The goal is to find the share of Fe replaced by Cr that brings the lattice parameter a of MnFe5 (P-3m1) to 4.0015 Å, with a tolerance of 0.0010 Å. Each run is a PET-OMat-S calculation in UPET 0.3.1. The settings you can choose from are 0, 3.33, 6.67 and 20 %, and nothing in between can be run.

Our first run is at 0 %. The result is 3.9918 Å. With 3.33 %, the next run gives 3.9986 Å. This is the only direction left, because the first run used the last setting at one end of the range and its value was too low.

The direction was right, the step too small. At 20 %, further along, the result is 4.0212 Å. The linear estimate from the last two runs is about 5.5 %. Of the available settings, 6.67 % is nearest. It gives 4.0041 Å. The search ends without a match. The target of 4.0015 Å lies between the results for 3.33 % and 6.67 %, which are neighbours among the available settings, and both miss the tolerance. Of the two, 6.67 % comes closest with 4.0041 Å. Drawing a straight line between them puts the target at about 5.1 %.